This entry records a search among 8 films that contain silicon for one with an ionisation energy of 4.93 eV, to within 0.10 eV. Candidates are calculated one after another using PW91 in GPAW 26.7.0. Structural relaxation was carried out separately, with PBE, before the present calculations.

The candidates and their band gap, as obtained in earlier calculations, are as follows.

```
candidate         crystal structure                    film  band gap (eV)
Si3Ge4SnPbC(010)                 Cm                   3.9 Å          0.595
SiGeO4(100)                    Cmmm                   9.2 Å          2.318
ZnSiP2(110)                   I-42d                  13.4 Å          0.908
SiO2(001)                    rutile                   5.4 Å          4.266
Si3N4(0001)                  P6_3/m                   5.9 Å          2.266
CdSiAs2(11-20)                    –  8 Å, As at the surface          0.342
Si5Sn(11-20)                   P3m1         8.0 Å, H-capped          1.211
MgSiN2(010)                  Pna2_1                  16.2 Å          3.019
```

For films that contain silicon, previous results indicate that the ionisation energy is mostly higher when the band gap is larger. This is used to order the candidates.

The search began with SiGeO4(100). Its ionisation energy came out as 7.85 eV.

Too high. Following the rule of thumb, CdSiAs2(11-20) was chosen next for its smaller band gap of 0.342 eV, and it gave 4.81 eV.

Drawing a straight line through the previous two results pointed to a band gap of about 0.420 eV. Among those left, Si3Ge4SnPbC(010) (0.595 eV) was closest. Its result was 4.82 eV.

The value lies below the target. The next calculation was for ZnSiP2(110), which has a larger band gap (0.908 eV), and the result was 5.60 eV.

After four runs, no crystal meeting the condition has been found. The results and the search rule together place the band gap of the wanted crystal between 0.595 eV and 0.908 eV, a range that no remaining candidate occupies. Nearest to the target of 4.93 eV was Si3Ge4SnPbC(010), with 4.82 eV.